Using PBE in VASP, I search for the biaxial strain in the (010) plane that gives Zn2Pb4Te5Se (Pm) a volume per atom of 33.75 Å³, with a tolerance of 0.06 Å³. Calculations can be run at -2.4, -1.6, -0.8 and 0 %, but not at values in between or beyond these.

I start at 0 %, which gives 34.58 Å³. So far the result has been too high. Stretching a crystal usually gives it more volume, which is why I chose -1.6 % for the next run. The result was 33.77 Å³. With that, the target is met and no further runs are needed.